For CoSbS (P2_13), I searched for the strain along [001] under uniaxial stress that sets its volume per atom to 15.815 Å³, within 0.008 Å³, using PET-OMAD-S in UPET. The settings available to me were limited to -1.5, -1, -0.5 and 0 %.

The first calculation, at 0 %, comes out at 15.918 Å³. So far the value was too high. It is well established that stretching a crystal usually gives it more volume, so the next setting to try was -1 %, and it gave 15.817 Å³. That is close enough to the target of 15.815 Å³, so the search ends after two runs.